The question here is which of 14 crystals of the CsCl type reaches a density of 7.42 g/cm³, give or take 0.30 g/cm³. We calculated the density one candidate at a time, using optB88-vdW in VASP 6.6.1.

To guide the search, the table shows the known mean atomic mass of each candidate.

| candidate | mean atomic mass (u) |
|---|---|
| MgAg | 66.09 |
| CdCu | 87.98 |
| TiMo | 71.91 |
| AlCo | 42.96 |
| AlRh | 64.95 |
| MgPd | 65.36 |
| AlAg | 67.43 |
| AlCu | 45.26 |
| YRh | 95.91 |
| AlIr | 109.60 |
| ZrMo | 93.59 |
| GaIr | 130.97 |
| NbMo | 94.43 |
| AlRu | 64.03 |

Earlier results for crystals of the CsCl type show that those with a higher mean atomic mass mostly have a higher density. We used this to guide which candidate to try.

For MgPd, our first candidate, we get a density of 6.82 g/cm³.

Since this is too low, the next candidate should have a higher mean atomic mass. We chose TiMo (71.91 u) and got 7.61 g/cm³.

This matches 7.42 g/cm³ within the tolerance, so the search is over.